### Finding the shear strain ε_xy at which Pd (fcc) reaches a target shortest interatomic distance

At which shear strain ε_xy does the shortest interatomic distance of Pd (fcc) come to 2.759 Å, within 0.003 Å? Calculations with PBE, run in the unnamed plane-wave code, are used to settle this. No runs can be made between the listed settings, which are 0, +0.29, +0.57, +0.86, +1.14, +1.43, +1.71 and +2 %.

A first calculation at 0 % yields 2.790 Å. With the starting setting at the edge of what is available and its result above the target, the search can only proceed in one direction. It moves to +0.29 %, where the calculation returns 2.782 Å. The linear estimate from the last two runs is about +1.12 %. Taking the nearest available setting, +1.14 %, the calculation gives 2.758 Å. The value is close enough to the target, and the workflow ends the search at this point.